The question here is which of 11 sheets that contain nickel has a work function of 4.581 eV, within 0.100 eV. I calculated the work function for one candidate at a time with PBEsol in the unnamed plane-wave code.

The mean nearest-neighbour distance of each candidate is known from earlier calculations and is listed in the following table.

| candidate | mean nearest-neighbour distance (Å) |
|---|---|
| CoNiO4 | 1.8538 |
| VNi3Te8 | 2.5457 |
| NiCuO4 | 1.8519 |
| GaNiS2Br2 | 2.3515 |
| NiPd5Br2 | 2.6394 |
| Ta2NiSe5 | 2.4493 |
| Ta2NiTe5 | 2.6333 |
| Ta2NiS5 | 2.3277 |
| Ga2Ni2S4BrCl3 | 2.3073 |
| FeNiO4 | 1.8554 |
| CrNiS2Br2 | 2.3335 |

Earlier results show a tendency among sheets that contain nickel: a larger mean nearest-neighbour distance mostly goes with a smaller work function. This served as a guide for the choice. I began with NiCuO4, which gave 7.502 eV. As the result was above the target, the next candidate needed a larger mean nearest-neighbour distance. Ta2NiTe5, with 2.6333 Å, gave 4.628 eV. With this result inside the tolerance, this crystal is the one sought, found after two runs.